Tuning the strain normal to the plane of TiSn3TeS7 (R3m) through the biaxial strain in the (0001) plane

To see where the strain normal to the plane of TiSn3TeS7 (R3m) comes to -0.89 % within 0.09 %, I varied the biaxial strain in the (0001) plane and calculated each case with PET-MAD-S 1.6 in UPET. Any run I do has to be at one of -1.5, -0.75, +0.75 and +1.5 %, as no other settings are possible.

At -1.5 %, the first result was 0.91 %. The value so far was too high. Since a crystal that is stretched in a plane usually gets thinner across it, I knew which side to go to, and the next run at -0.75 % gave 0.47 %. Following a straight line through the last two results, I expected the target near +1.57 %. So I tried +1.5 %, the nearest setting, and got -0.83 %. That falls within the tolerance, so I did not need further runs. It took three runs in all.